This brief records a search for the biaxial strain in the (001) plane that brings the volume per atom of SrGa2As2 (P2_1/c) to 23.4 Å³, to within 0.1 Å³, using PBEsol as implemented in GPAW. Results can be obtained at -3, -2, -1 and 0 %. Intermediate or additional settings are not available.

Starting at 0 %, the value obtained is 23.8 Å³. At this stage the result is too high. It is known that stretching a crystal usually gives it more volume. The search therefore moves to −2 %, where the value is 23.2 Å³. On a linear estimate from the last two runs, about −1.3 % is required. The run at −1 %, closest to this, gives 23.5 Å³. This lies within the tolerance, and the search ends here.